### Which strain along [111] under uniaxial stress brings the mean nearest-neighbour distance of InSb (zinc blende) to its target value

Using PBE in VASP, we searched for the strain along [111] under uniaxial stress that brings the mean nearest-neighbour distance of InSb (zinc blende) to 2.858 Å, with a tolerance of 0.001 Å. Our runs are restricted to -1.2, 0, +1.2 and +2.4 %, which means any answer must come from among these points.

Our starting point was 0 %, where the calculation gave 2.873 Å. Since stretching a crystal usually moves its atoms apart, and the value found so far was too high, the search shifted to -1.2 %, where the result was 2.858 Å. This lies within the tolerance, so the search ended here after two runs.